The goal is to find the strain along [11-20] under uniaxial stress that gives VAlO3 (R32) a volume per atom of 9.71 Å³, within 0.01 Å³. Calculations with MACE-MPA-0 in MACE 0.3.16 are used for this. The set of possible settings is 0, +1, +2 and +3 %, and no others can be run.

A first run is made at 0 %. It gives 9.64 Å³. So far the result is too low. Since stretching a crystal usually gives it more volume, the next setting should be +1 %. The run with +1 % gives 9.67 Å³. The last two runs define a straight line. This line reaches the target at roughly +2.3 %. The run at the nearest setting, +2 %, gives 9.70 Å³. The result matches 9.71 Å³ within the tolerance. So the search stops after three runs.

The following table gives each run in the order of calculation.

```
strain (%),volume per atom (Å³)
0,9.64
1,9.67
2,9.70
```